The task is to find the pressure that gives SiSn3C2 (P3m1) a volume per atom of 17.7 Å³. The result may differ from the target by 0.1 Å³. Each run uses rVV10 in the unnamed code. We can run calculations at the following settings only: 0, 2, 4 and 8 GPa.

The search starts at 0 GPa. The result is 19.7 Å³. The current value is too high. From physics, pressure lowers the volume per atom. The search therefore moves to 2 GPa. This run gives 19.0 Å³. A straight line through the two latest runs suggests about 5.7 GPa. The run is made at 4 GPa, the closest available setting. It gives 18.5 Å³. A linear estimate from the last two runs puts the target near 7.2 GPa. The closest setting that can be used is 8 GPa. The run there gives 17.7 Å³. The result falls inside the tolerance. The search is complete.